### Controlling the lattice parameter c of CdS (wurtzite) through the share of Cd replaced by Ti

The question is at which share of Cd replaced by Ti the lattice parameter c of CdS (wurtzite) reaches 6.645 Å, within 0.020 Å. Calculations with PBEsol in the unnamed plane-wave code provide the answer. Calculations are available only at 0, 5.56, 12.5 and 25 %, so the search is confined to these settings.

A first run at 25 % produces 6.600 Å. With the first run placed at one end of the range of settings and its result too low, the remaining candidates all lay on one side, and the following run, at 12.5 %, gave 6.699 Å. No available setting meets the target of 6.645 Å within the tolerance. It falls between the results of the adjacent settings 12.5 % and 25 %, of which 25 % comes closest with 6.600 Å. Linear interpolation between them places the target at roughly 19.3 %.